The question here is which of 12 crystals of three elements has a volume per atom of 10.261 Å³, within 1.000 Å³. The volume per atom is calculated with PET-OMat-S in UPET 0.3.1, for one candidate at a time.

The candidates are listed below together with their mean atomic mass, which is known already.

```
candidate         mean atomic mass (u)
Be3BiN (Pmmm)                       50
CdCo4O5 (I-4m2)                     43
In4Sb3As (P-43m)                   112
TiMoSi (P-62m)                      57
ScInN2 (R-3m)                       47
Al2PtRh (P4/mmm)                    88
Hf3TaC4 (R-3m)                      96
InB4Sb5 (Cm)                        77
FeCoNi2 (Cmmm)                      58
V7WN8 (P-3m1)                       41
SiSnPb8 (Cm)                       180
ScTiN2 (P4mm)                       30
```

The candidates are chosen with a rule drawn from earlier results for crystals of three elements, in which those with a higher mean atomic mass have mostly shown a larger volume per atom. We begin with Al2PtRh, for which the calculation gives 14.148 Å³. To bring the result down, a crystal with a lower mean atomic mass is chosen, namely InB4Sb5 at 77 u, and it yields 21.100 Å³. With InB4Sb5 the result moves away from the target rather than towards it. The mean atomic mass is thus not all that matters, though it still guides the further search. To bring the result down, a crystal with a lower mean atomic mass is chosen, namely ScTiN2 at 30 u, and it yields 10.508 Å³. The value lies within the tolerance, so this is the crystal the search was meant to find.